## Matching a required volume per atom within a set of crystals of three elements

Among 16 crystals of three elements, a crystal with a volume per atom of 10.6 Å³, within 0.6 Å³, was sought. Candidates were calculated one after another using LDA in VASP 6.6.1.

The candidates and their known mean atomic mass were as follows.

| candidate | structure | mean atomic mass (u) |
|---|---|---|
| MoAsBr | R3m | 83.6 |
| HfVO4 | Pmc2_1 | 48.9 |
| ReTeS | P6_3mc | 115.3 |
| TaGaO4 | C2 | 52.4 |
| Al2AsP | P-6m2 | 40.0 |
| Nb2NiSi2 | Immm | 60.1 |
| Ru2AsSe | Pmm2 | 89.0 |
| Hf3SiO8 | Pmm2 | 57.6 |
| LaAlO3 | P3m1 | 42.8 |
| Zr3TiO8 | Pmm2 | 37.5 |
| Hg2GeSe4 | Aem2 | 112.8 |
| MgMn2O4 | spinel | 28.3 |
| Hf3Ge3N8 | Pm | 61.8 |
| LaYSe2 | P4/mmm | 96.4 |
| Nb6CN2 | P-31m | 66.4 |
| CaBe2Ge2 | P4/nmm | 40.7 |

Candidates were picked using a trend seen in earlier results for crystals of three elements, where those with a higher mean atomic mass mostly showed a larger volume per atom. Starting with TaGaO4, the result was 15.3 Å³. To bring the value down toward the target, MgMn2O4 was taken next for its lower mean atomic mass of 28.3 u. The result was 9.4 Å³. The last two results, joined by a straight line, suggested a mean atomic mass of about 33.2 u. The next run was therefore for Zr3TiO8, at 37.5 u, and gave 10.5 Å³. This crystal was within the tolerance of the target, and the search ended after three runs.